Task: among 10 films with (010) faces that contain phosphorus, find one whose electron affinity is 3.81 eV, within 0.04 eV. The electron affinity comes from HSE06 calculations in VASP 6.6.1, done one at a time. Relaxation of the structures was done earlier, using r2SCAN. Known values of the band gap, from earlier calculations, are listed for each candidate below.

```json
[
  {"candidate": "OsP2(010)", "crystal structure": "Pnnm", "film": "8.8 Å", "band gap (eV)": 0.70},
  {"candidate": "AlGa3PN3(010)", "crystal structure": "Cm", "film": "8.3 Å", "band gap (eV)": 2.30},
  {"candidate": "Al4Sb2AsP(010)", "crystal structure": "Cm", "film": "10.4 Å", "band gap (eV)": 1.14},
  {"candidate": "AlGaIn2P4(010)", "crystal structure": "Cm", "film": "10.0 Å", "band gap (eV)": 1.79},
  {"candidate": "In3SbP2(010)", "crystal structure": "Imm2", "film": "6.4 Å", "band gap (eV)": 0.68},
  {"candidate": "Al5SbAs2P2(010)", "crystal structure": "Imm2", "film": "4.0 Å", "band gap (eV)": 2.07},
  {"candidate": "MgGeP2(010)", "crystal structure": "Pna2_1", "film": "16.3 Å", "band gap (eV)": 2.10},
  {"candidate": "Al3GaIn2As3P3(010)", "crystal structure": "Cm", "film": "12.1 Å", "band gap (eV)": 1.86},
  {"candidate": "In5AsP3N(010)", "crystal structure": "Imm2", "film": "4.1 Å", "band gap (eV)": 1.24},
  {"candidate": "AlIn2SbP2(010)", "crystal structure": "Imm2", "film": "4.3 Å", "band gap (eV)": 1.64}
]
```

In films with (010) faces that contain phosphorus, as earlier results show, the electron affinity mostly falls as the band gap rises: a larger band gap goes with a smaller electron affinity. This guides the search.

The first candidate is AlGa3PN3(010). Its electron affinity comes out as 3.37 eV. Since the value is too low, AlGaIn2P4(010) is chosen next for its smaller band gap, 1.79 eV. It gives 4.02 eV. A linear estimate through the last two points gives a band gap of about 1.95 eV. The nearest candidate still untried is Al3GaIn2As3P3(010), at 1.86 eV, and it gives 3.81 eV. This crystal meets the target, which ends the search after three runs.